The aim is the biaxial strain in the (001) plane at which the in-plane stress of BaTiO3 (P4mm) comes to −2.847 GPa, within 0.300 GPa. The runs use PBEsol in VASP 6.6.1. Calculations are available only at -1, -0.5, +0.5 and +1 %.

At +0.5 %, the first run yields 1.452 GPa. The value so far is too high. Since more stretching needs more tensile stress, the next run uses −1 %, which gives −2.965 GPa.

The result lies close enough to −2.847 GPa, within the tolerance, and the search is complete. Exactly −2.847 GPa would follow at about −0.960 %, by interpolation between the runs.